The aim is a density of 14.59 g/cm³ (tolerance 0.03 g/cm³) for HfN (NiAs type), to be reached by varying the pressure. Calculations use PBEsol in VASP 6.6.1. No setting other than 0, 5, 10 and 15 GPa can be sampled.

The search begins at 0 GPa, with a result of 14.10 g/cm³. The value obtained so far is too low. It is known that pressure raises the density, so the search moves to 5 GPa and obtains 14.34 g/cm³.

Linear estimation from the two latest runs gives about 10.2 GPa. The nearest available setting is 10 GPa, which returns 14.57 g/cm³. No further adjustment is required, as this result meets the tolerance.